## Search for a prescribed minimum direct gap among crystals of space group Pmn2_1

Which of 11 crystals of space group Pmn2_1 has a minimum direct gap of 1.70 eV, within 0.09 eV? We calculate the minimum direct gap one candidate at a time with LDA in GPAW. Geometries come from an earlier relaxation with PBEsol.

Known values of mean atomic mass for all candidates are given below.

| candidate | mean atomic mass (u) |
|---|---|
| AgBiF4 | 65.47 |
| Ga2SeS | 62.62 |
| InHO2 | 36.96 |
| Zn2TeSe | 84.33 |
| Li3SbO4 | 25.82 |
| AlGaO3 | 28.94 |
| Al2AsP | 39.96 |
| AlHO2 | 15.00 |
| Li2AlGaO4 | 21.82 |
| LiSbBr2F2 | 54.42 |
| MgZnTe2 | 86.22 |

Earlier results show that crystals of space group Pmn2_1 with a higher mean atomic mass mostly have a smaller minimum direct gap. The selection follows this trend. The calculation begins with Li2AlGaO4 and yields 3.78 eV. Too high. A higher mean atomic mass is needed, so Ga2SeS (mean atomic mass 62.62 u) is calculated, giving 1.66 eV. This crystal meets the target of 1.70 eV, ending the search after two runs.